In this section, 11 crystals of three elements were searched for one with a density of 7.83 g/cm³ to within 0.20 g/cm³. The runs were made one after another with MACE-MPA-0 in MACE 0.3.16. For every candidate, the mean atomic mass had been known beforehand. The values are given below.

```
candidate         structure  mean atomic mass (u)
Ga4P3N                Pm-3m                  48.2
Zr3HfSi4               Pmma                  70.6
MgNiF4                 Cmmm                  26.5
TiVN2                 P-3m1                  31.7
YScO3      cubic perovskite                  36.4
MnFe2Co               P-6m2                  56.4
InCo4Ge3                 R3                  71.1
LaCuS2                 R-3m                  66.6
V3Cu3Sn2              P-6m2                  72.6
Cu3Ag3Pt               Cmcm                 101.3
Ge5SeS4                Immm                  57.0
```

Earlier results for crystals of three elements had shown that those with a higher mean atomic mass mostly had a higher density, and this guided the choice.

The search began with LaCuS2, which gave 3.65 g/cm³. The result fell short of the target, and a candidate with a higher mean atomic mass was chosen, Cu3Ag3Pt at 101.3 u. This gave 11.11 g/cm³. Too high a value led to Zr3HfSi4, whose mean atomic mass of 70.6 u was lower. The calculation gave 6.49 g/cm³. By a linear estimate through the last two results, the target lay at a mean atomic mass of about 79.5 u. Of those not yet calculated, V3Cu3Sn2, at 72.6 u, came closest. It gave 7.95 g/cm³. With this, the crystal in question had been found, and the search concluded.